We look among 11 crystals of space group P2_1/c for one with a band gap of 0.710 eV, within 0.080 eV. The candidates are calculated one after the other with LDA, using VASP 6.6.1. The geometries were not relaxed with the method used here but beforehand with PBE+D3(BJ).

The candidates, with their known mean atomic mass, are listed in the following table.

```
candidate,mean atomic mass (u)
PCl5,34.70
CuTe2Cl,88.55
NbCl5,45.03
NaNbCl6,41.07
CuTe2Br,99.66
As2O3,39.57
TaCl5,59.70
CuIrAs2I2,109.90
AsCl5,42.03
As2S3,49.20
CuTe2I,111.41
```

For crystals of space group P2_1/c, previous results indicate that the band gap is mostly smaller where the mean atomic mass is higher. The search makes use of this when choosing the next crystal.

1. The first candidate is AsCl5, whose band gap comes out as 1.249 eV.
2. That is too high, so the next candidate is a crystal with a higher mean atomic mass: As2S3, whose mean atomic mass is 49.20 u. It gives 1.407 eV.
3. This goes against the rule of thumb: As2S3 lies further from the target than before. Mean atomic mass is therefore not all that matters, and we carry on. As the result lies above the target, the next choice is TaCl5, with a higher mean atomic mass of 59.70 u. It gives 2.579 eV.
4. The result for TaCl5 moved away from the target, against the rule of thumb, so mean atomic mass is not all that counts. The search goes on. Since the value exceeds the target, the next candidate should have a higher mean atomic mass. This is CuTe2I, at 111.41 u, which yields 0.691 eV.

This crystal meets the requirement, and the search is complete.